# Locating a target maximum zone-centre phonon frequency without LO shift within a set of crystals of four elements

Among 13 crystals of four elements, we searched for one with a maximum zone-centre phonon frequency without LO shift of 293.46 cm⁻¹, within 20.00 cm⁻¹, calculating one candidate at a time with MACE 0.3.16 at the MACE-MPA-0 level.

The following table collects the mean nearest-neighbour distances of the candidates, which are known from earlier calculations.

| candidate | structure | mean nearest-neighbour distance (Å) |
|---|---|---|
| PaBa2YO6 | Fm-3m | 2.3798 |
| Mg4HfTiO8 | C2/m | 2.0075 |
| Al2CuAgTe4 | I-42m | 2.6446 |
| AlGaIn2Se6 | P-6m2 | 2.5970 |
| InCuSnO4 | Pmc2_1 | 2.1195 |
| Sc4GaIn2N7 | Imm2 | 2.2214 |
| LuScAl2O6 | P3m1 | 1.9129 |
| LaScTa2O8 | P2 | 1.9899 |
| TiAlCoNi | P4mm | 2.5075 |
| Sr2IrS2O2 | Imm2 | 2.2790 |
| PdPt3Ir2Si3 | Amm2 | 2.3956 |
| La2ScAlO6 | P-6m2 | 2.0617 |
| LaScAl2O6 | P3m1 | 2.0819 |

In earlier results for crystals of four elements, crystals with a larger mean nearest-neighbour distance mostly had a lower maximum zone-centre phonon frequency without LO shift, which guides the selection here. A first calculation for InCuSnO4 gives 551.48 cm⁻¹. The value lies above the target, and the next candidate, PdPt3Ir2Si3, has a larger mean nearest-neighbour distance of 2.3956 Å. It yields 419.94 cm⁻¹. Being too high, this led us to a candidate with a larger mean nearest-neighbour distance, namely AlGaIn2Se6 (2.5970 Å), for which the calculation gives 310.83 cm⁻¹. Since this lies within the tolerance, this crystal is the one that was looked for, and three runs were needed in all.